Searching films with (100) faces for a given ionisation energy

Using PBE in CP2K, I calculate the ionisation energy of one candidate at a time until one of 14 films with (100) faces reaches 7.9 eV, within 0.1 eV.

For each candidate, the band gap is known from earlier calculations and is given here.

\begin{tabular}{lrrr}
\hline
candidate & crystal structure & film & band gap (eV) \\
\hline
CdHg4S5(100) & I-4m2 & 4.2 Å & 1.40 \\
PbSbBrO2(100) & I4mm & 5.9 Å & 1.07 \\
MgSiO3(100) & C2/m & 18.9 Å & 4.37 \\
Sc3AlIn2N6(100) & C2/m & 6.8 Å & 1.39 \\
KAlBrF3(100) & – & 7 Å, Br at the surface & 4.54 \\
ScTaO4(100) & Cmmm & 6.7 Å & 1.53 \\
GaAlN2(100) & Pmn2\_1 & 9.5 Å & 2.35 \\
Al3Sb2P(100) & I-4m2 & 10.6 Å & 0.42 \\
SrZrO3(100) & Pnma & 11.8 Å & 3.66 \\
ScPO4(100) & I-4 & 5.7 Å & 4.68 \\
ZnGeN2(100) & Pna2\_1 & 8.3 Å & 1.06 \\
MnCdTe2(100) & Pmn2\_1 & 6.9 Å & 0.76 \\
SrCaTi2O6(100) & – & 8 Å, O at the surface & 2.40 \\
Al3AsP2(100) & Imm2 & 11.8 Å & 1.21 \\
\hline
\end{tabular}

Within films with (100) faces, the earlier data show that a larger band gap usually means a higher ionisation energy. This guides which crystal I look at next.

I begin the search with Al3Sb2P(100) and obtain an ionisation energy of 4.9 eV.

Too low, so the next candidate should have a larger band gap. I pick MgSiO3(100), with 4.37 eV, which gives 7.9 eV.

So this is the crystal the search was after, and I stop here.